**Screening of films that contain indium for a given ionisation energy**

Among 10 films that contain indium, we searched for one with an ionisation energy of 5.6 eV to within 0.1 eV. Each candidate was calculated in turn with HSE06@PBE as implemented in GPAW 26.7.0. The geometries come from an earlier relaxation with PBE. Earlier calculations provide the band gap for every candidate. These values are given in the following table.

| candidate | crystal structure | film | band gap (eV) |
|---|---|---|---|
| In2AsN(10-10) | – | 8 Å, N at the surface | 0.58 |
| In2Si2O7(110) | C2/m | 5.2 Å | 3.68 |
| Al2InP3(100) | Cmc2_1 | 6.0 Å | 2.04 |
| In2S3(0001) | R-3c | 8.9 Å | 2.65 |
| Al2InN3(11-20) | P3m1 | 8.1 Å | 2.13 |
| Al5In2N7(0001) | – | 15 Å, In at the surface | 1.05 |
| GaIn2P3(100) | I-4m2 | 6.1 Å | 1.18 |
| Ga3InN4(010) | Cm | 8.3 Å | 2.10 |
| AgInTe2(110) | I-42d | 4.6 Å | 2.21 |
| LiInO2(001) | I4_1/amd | 9.5 Å | 2.42 |

For films that contain indium, earlier results indicate that the ionisation energy is mostly higher where the band gap is larger. The choice of candidates follows this trend. Al2InN3(11-20) was calculated first and gave an ionisation energy of 6.0 eV. Since the value was above the target, we chose a crystal with a smaller band gap. The choice was Ga3InN4(010), at 2.10 eV, which gave 6.4 eV. With Ga3InN4(010), the result moved away from the target. This shows that the band gap is not the whole story. To lower the result, the next candidate needed a smaller band gap. GaIn2P3(100), with 1.18 eV, gave 5.6 eV. It is therefore the crystal that was looked for. The search required three runs.